At which pressure does the lattice parameter a of MgCoO2 (R-3m) reach 2.940 Å, within 0.002 Å? I answer this question with calculations using PBEsol in the unnamed plane-wave code. The available data are limited to the settings 0, 2, 4, 6 and 8 GPa.

The run at 2 GPa, with which I began, gives 2.929 Å.

It is known that pressure usually shortens the lattice parameters. With the current value too low, this points me towards 0 GPa, where the result is 2.941 Å.

This lies within the tolerance of the target, so I end the search here, after two runs.